Searching crystals of three elements for a target band gap

Here the aim was a band gap of 2.340 eV, within 0.200 eV, among 11 crystals of three elements. Each candidate was calculated in turn at the B3LYP level in VASP 6.6.1. Prior to these calculations, all structures were relaxed with PBEsol. Known values of the mean atomic mass for all candidates are given in the following table.

```json
[
  {"candidate": "LiZnN", "structure": "half-Heusler", "mean atomic mass (u)": 29},
  {"candidate": "SrTiO3", "structure": "cubic perovskite", "mean atomic mass (u)": 37},
  {"candidate": "BaTiO3", "structure": "P4mm", "mean atomic mass (u)": 47},
  {"candidate": "Mg2TiO4", "structure": "I-42d", "mean atomic mass (u)": 23},
  {"candidate": "CaMoO4", "structure": "I4_1/a", "mean atomic mass (u)": 33},
  {"candidate": "Cr2CdSe4", "structure": "spinel", "mean atomic mass (u)": 76},
  {"candidate": "Al2AsP", "structure": "P-4m2", "mean atomic mass (u)": 40},
  {"candidate": "Rb2CdCl4", "structure": "I4/mmm", "mean atomic mass (u)": 61},
  {"candidate": "GaInN2", "structure": "P3m1", "mean atomic mass (u)": 53},
  {"candidate": "Cd5SeS4", "structure": "I-4m2", "mean atomic mass (u)": 77},
  {"candidate": "ZrSiO4", "structure": "I4_1/amd", "mean atomic mass (u)": 31}
]
```

The choice of the next candidate was based on earlier results for crystals of three elements, in which a higher mean atomic mass mostly accompanies a smaller band gap.

With ZrSiO4 as the first candidate, the band gap is 6.877 eV. Next, Cd5SeS4 was chosen for its higher mean atomic mass of 77 u, since the previous value was too high. It yields 2.221 eV. With this result within the tolerance, the crystal meets the target of 2.340 eV, and no further candidates were examined.